At which biaxial strain in the (10-10) plane does the band gap of LiTaO3 (R3c) reach 4.87 eV, within 0.01 eV? We answer this with calculations using TASK in VASP. Before these calculations, the crystal structures had been relaxed with a different method, r2SCAN. For this question, the runs are limited to -1.6, -0.8, 0, +0.8 and +1.6 %. Other settings cannot be computed here.

The first run, at 0 %, gives 4.94 eV.

The result is too high, but a single run does not show which way to move. A second run at −0.8 % gives 4.95 eV.

Moving in this direction made things worse, so next we try +0.8 %, on the other side, and get 4.87 eV.

That is close enough to the target of 4.87 eV, so the search stops here after three runs.